Using rev-vdW-DF2 in Quantum ESPRESSO 7.5, we look for the strain along [0001] under uniaxial stress that brings the volume per atom of SnSe2 (CdI2 type) to 26.18 Å³, within 0.03 Å³. Only the settings -1, 0, +1 and +2 % are available for runs.

Starting at +2 %, the result is 26.80 Å³. The current value is too high. It is known that stretching a crystal usually gives it more volume, so +1 % is the sensible next step. The run at +1 % gives 26.59 Å³. A straight line through the last two runs reaches the target at about −1.0 %. The nearest available setting is −1 %, which gives 26.18 Å³. That is close enough to the target of 26.18 Å³, and the search stops after three runs.